This search sought the strain along [1-100] under uniaxial stress giving Bi2TeSe (P3m1) a density of 8.347 g/cm³, within 0.005 g/cm³. All runs used PBE+D3(BJ) with ABINIT 10.8.3. Runs were possible only at -4.5, -3, -1.5 and 0 %.

The search started at 0 %, which gave 8.307 g/cm³. It is known that stretching a crystal usually lowers its density. Because the current value was too low, -1.5 % was chosen next. It gave 8.347 g/cm³. This was within the tolerance, and the search for 8.347 g/cm³ ended after two runs.